Using PBE in VASP, we searched for the strain along [001] under uniaxial stress at which the density of Ti5C2N3 (I4/mmm) equalled 5.067 g/cm³ within 0.010 g/cm³. Runs could be carried out only at -3, -1.5, 0, +1.5 and +3 %, so the search was restricted to these settings.

The search started with a run at 0 %, which gave 5.168 g/cm³. Given a value that was too high, and given that stretching a crystal usually lowers its density, the search moved to +1.5 %. The calculation returned 5.119 g/cm³.

According to a straight line through the two latest points, the target lay near +3.1 %. A run at +3 %, as close to this as possible, gave 5.069 g/cm³. With the result inside the tolerance around the target of 5.067 g/cm³, the search finished after three runs.